For ZnPbP2 (I-42d), the aim is a maximum zone-centre phonon frequency without LO shift of 345 cm⁻¹, within 1 cm⁻¹. The biaxial strain in the (001) plane is varied, and each setting is calculated with LDA in CP2K. No settings other than 0, +1, +2 and +3 % can be run.

The initial run is made at +3 % and gives 333 cm⁻¹. The opening run, at an outermost setting, returned a value below the target. All remaining candidates lie on one side of it. The search continues with +2 %, which gives 339 cm⁻¹. The last two runs define a straight line that meets the target at roughly +1.0 %. The setting +1 % lies closest to this. It gives 345 cm⁻¹. This result is within the tolerance. No further run is needed.